## Finding the strain along [0001] under uniaxial stress that gives SiGe3 (P-3m1) the wanted maximum zone-centre phonon frequency without LO shift

At which strain along [0001] under uniaxial stress does the maximum zone-centre phonon frequency without LO shift of SiGe3 (P-3m1) reach 425.1 cm⁻¹, within 0.4 cm⁻¹? I answer this question with Tersoff calculations in LAMMPS 22 Jul 2025. I can only run the calculation at the following settings: -0.8, 0, +0.8 and +1.6 %.

My first run is at 0 %. The result is 428.8 cm⁻¹.

Since the result lies above the target and one run says nothing about the direction, I add a run at +1.6 %, which gives 425.0 cm⁻¹. I have reached the target of 425.1 cm⁻¹: +1.6 % gives 425.0 cm⁻¹, and the search needed two runs.